At which biaxial strain in the (100) plane does the mean nearest-neighbour distance of MgZnSe2 (P-4m2) come to 2.4967 Å, within 0.0007 Å? We run PET-MAD-S 1.6 calculations in UPET to find out. We restrict the search to -0.5, 0, +0.5 and +1 %, since the setup allows runs at these settings only.

We start at 0 % and get 2.4932 Å. The result so far is too low. Since stretching a crystal usually moves its atoms apart, the search moves to +0.5 %, which gives 2.4971 Å. The result matches 2.4967 Å within the tolerance, and the search stops after two runs.